Among 10 crystals that contain cadmium, one with a minimum direct gap of 2.2 eV to within 0.1 eV is sought. Candidates are calculated one after another, using PBE in VASP. Geometries were taken from a prior relaxation with PBEsol. Known values of the mean atomic mass are available for all candidates and are given in the following table.

| candidate | mean atomic mass (u) |
|---|---|
| Zn2CdHgS4 (P3m1) | 71.5 |
| ZnCdSn2O6 (R3) | 51.1 |
| CdAs2 (I4_122) | 87.4 |
| CdSnO3 (R-3) | 55.8 |
| HfCd2SnO6 (P4/m) | 61.8 |
| ZnCd2SeS2 (Imm2) | 72.2 |
| Al2CdS4 (spinel) | 42.1 |
| CdF2 (P3_121) | 50.1 |
| Cd4HgTe5 (Imm2) | 128.8 |
| Cd2SnO4 (Pbam) | 58.2 |

Earlier results show that for crystals that contain cadmium the minimum direct gap is mostly smaller when the mean atomic mass is higher. The choice of candidates follows this trend.

1. The first calculation, for CdSnO3, gives 1.3 eV.
2. With the value too low, the next choice is Al2CdS4, whose mean atomic mass of 42.1 u is lower. The calculation gives 2.6 eV.
3. The last two results, taken on a straight line, reach the target at a mean atomic mass of approximately 46.3 u. The candidate closest to this value is CdF2 (50.1 u), for which the result is 2.3 eV.

This meets the target within the tolerance, and the crystal sought is thus identified.